# Searching among crystals of space group C222 for a target bulk modulus

Calculations with PBEsol in the unnamed code are used, one candidate at a time, to find which of 12 crystals of space group C222 has a bulk modulus of 63.66 GPa to within 4.00 GPa. From earlier calculations, the formation energy is available for every candidate. These values appear in the table that follows.

```
candidate	formation energy (eV/atom)
AlGa2In3P6	-0.3178
NbW2Si6	-0.4835
PdPtSn8	-0.3155
Ti2NbSi4Ge2	-0.5968
Ti2VSi4Ge2	-0.5529
Ti2TaSi4Ge2	-0.5683
Ti2TaSi6	-0.6497
Al5InP6	-0.5130
CuAuSn8	-0.0743
TaV2Ge6	-0.2748
ZrTaW2Si8	-0.4480
AlGaInP3	-0.3817
```

Within crystals of space group C222, earlier results show that the bulk modulus is mostly lower where the formation energy is higher. This tendency guides the selection.

The first candidate is TaV2Ge6, with a bulk modulus of 154.84 GPa.

Next comes CuAuSn8, chosen for its higher formation energy of -0.0743 eV/atom because the last result was too high, and it yields 61.93 GPa.

Since the result is close enough to the target of 63.66 GPa, this is the crystal sought, found after two runs.